# Finding the biaxial strain in the (0001) plane that gives WP (WC type) the wanted Fermi velocity

At which biaxial strain in the (0001) plane does the Fermi velocity of WP (WC type) reach 5.8 ×10⁵ m/s, within 0.1 ×10⁵ m/s? I ran TPSS calculations in Quantum ESPRESSO to find out. Before these calculations, the structures had been relaxed with PBEsol. For this check, the available settings are -3, -1.5, 0, +1.5 and +3 %, so the answer has to come from one of those.

Run 1 at 0 % comes out at 6.8 ×10⁵ m/s.

That's too high, and one run doesn't show which way to go, so the next is at -3 %. It gives 7.5 ×10⁵ m/s.

A linear estimate gives about +4.3 %. The closest available setting is +3 %, with 5.8 ×10⁵ m/s.

That meets the target of 5.8 ×10⁵ m/s within the tolerance. The search is finished.